For Mg4HfSiO8 (C2/m), the pressure is varied until the minimum direct gap reaches 4.160 eV, within 0.010 eV. Each value comes from r2SCAN in VASP 6.6.1. The calculations can be run at 0, 4, 8, 12 and 16 GPa and at no other settings.

Starting at 16 GPa, the result is 4.356 eV. 8 GPa is tried next and gives 4.274 eV. It was the only direction left, because the first run used an extreme setting and its value was too high. From a linear estimate the target lies at about -3.1 GPa. Running at the nearest setting, 0 GPa, yields 4.160 eV. This matches the target of 4.160 eV within tolerance. The search stops after three runs.

The following table gives every run from this page in the order it was made.

| pressure (GPa) | minimum direct gap (eV) |
|---|---|
| 16 | 4.356 |
| 8 | 4.274 |
| 0 | 4.160 |